Target: a mean nearest-neighbour distance of 2.8866 Å for MnBi2Te2Se2 (R3m), within 0.0010 Å. The biaxial strain in the (0001) plane is varied in PBE+D3(BJ) runs with VASP. We can run at -1, 0, +1 and +2 % only.

The search starts at −1 %, which gives 2.8580 Å. The current result is too low. This points to 0 %, because stretching a crystal usually moves its atoms apart, and the run at 0 % gives 2.8675 Å. From the last two runs, a straight line points to about +2.0 %. Running at the nearest setting, +2 %, gives 2.8870 Å. The result is within tolerance, which ends the search after three runs.